The target is a density of 5.087 g/cm³ for In3AsP2 (Pmm2), within 0.009 g/cm³, and the variable to adjust is the biaxial strain in the (001) plane. Each run was a calculation with PBEsol in VASP 6.6.1. In practice, runs were possible at the following settings and no others: -2, -1, 0, +1 and +2 %.

At 0 %, the first calculation gives 5.064 g/cm³.

It is known that stretching a crystal usually lowers its density. As the result up to this point was too low, this pointed towards -2 %, which gave 5.160 g/cm³.

The results at -2 % and 0 % are on either side of the target, so -1 % was chosen next. This gives 5.111 g/cm³.

The search found no setting within the tolerance. The results for -1 % and 0 %, which are neighbours, lie on either side of the target of 5.087 g/cm³. Of these, 0 % is closer, with 5.064 g/cm³. By linear interpolation, the target would be reached at about -0.5 %.